Which biaxial strain in the (100) plane gives Na4SnO3 (Cc) the right volume per atom

Here we're looking for the biaxial strain in the (100) plane that gives Na4SnO3 (Cc) a volume per atom of 15.442 Å³, within 0.030 Å³. The calculations are done with PBEsol+D3(BJ) in SIESTA. The runs are limited to -2.4, -1.6, -0.8 and 0 %, with nothing in between.

First try: 0 %, which gives 15.935 Å³. So far the result is too high. The physics helps here: stretching a crystal usually gives it more volume. Following that, we pick -0.8 %, which comes out at 15.766 Å³.

The linear estimate from the last two runs puts the target at about -2.33 %. At -2.4 %, the nearest option, we get 15.430 Å³. This result meets the target within the tolerance, and with three runs made, we're finished.

All the runs we just went through are collected below, in the order they were made.

| strain (%) | volume per atom (Å³) |
|---|---|
| 0 | 15.935 |
| -0.8 | 15.766 |
| -2.4 | 15.430 |